Our task is to find, among 15 crystals that contain zirconium, a crystal whose formation energy is -1.69 eV/atom, within 0.10 eV/atom. We use PBE in SIESTA 5.4.2 and calculate one candidate after another.

From earlier calculations we already know the volume per atom of each candidate. Here they are:

| candidate | volume per atom (Å³) |
|---|---|
| ZrPbO4 (I4_1/amd) | 14.402 |
| BaSrZrPbO6 (F-43m) | 15.525 |
| ZrHf2SiO8 (I-4m2) | 12.334 |
| Zr3HfSi4 (Pm) | 17.676 |
| ZrTi3O8 (P2/m) | 11.263 |
| ZrHf5N8 (I-4) | 15.679 |
| SrCaZr2O6 (P4/mmm) | 14.400 |
| Ca3ZrSn2O9 (Cmmm) | 13.918 |
| Li2ZrO3 (C2/c) | 10.434 |
| ZrHf3O8 (P-4m2) | 11.433 |
| Zr4C3N (Pm-3m) | 12.865 |
| ZrHfTiN3 (I4mm) | 11.361 |
| ZrTiPb2O6 (P4/mmm) | 13.620 |
| Zr3HfSi4 (Pmmm) | 18.211 |
| ZrHfCo4SiGe3 (Amm2) | 14.516 |

We can use a trend seen in earlier results for crystals that contain zirconium. Those with a larger volume per atom mostly have a higher formation energy, which tells us where to look.

For Li2ZrO3, the first one we try, the formation energy is -2.82 eV/atom. We are below the target, which points to a larger volume per atom. The next candidate is ZrTiPb2O6, with a volume per atom of 13.620 Å³, and it gives -2.41 eV/atom. Since the result is too low, the next candidate should have a larger volume per atom. We take BaSrZrPbO6 (15.525 Å³) and get -2.60 eV/atom. Here the rule of thumb fails, since BaSrZrPbO6 gives a value further from the target. The volume per atom is not all that matters, so we keep searching. We are below the target, which points to a larger volume per atom. The next candidate is Zr3HfSi4 (Pm), with a volume per atom of 17.676 Å³, and it gives -0.92 eV/atom. That is too high, so next we try a crystal with a smaller volume per atom: ZrHf5N8, whose volume per atom is 15.679 Å³. It gives -1.68 eV/atom. This crystal meets the target of -1.69 eV/atom, so no more candidates need to be checked. In total the search took five runs.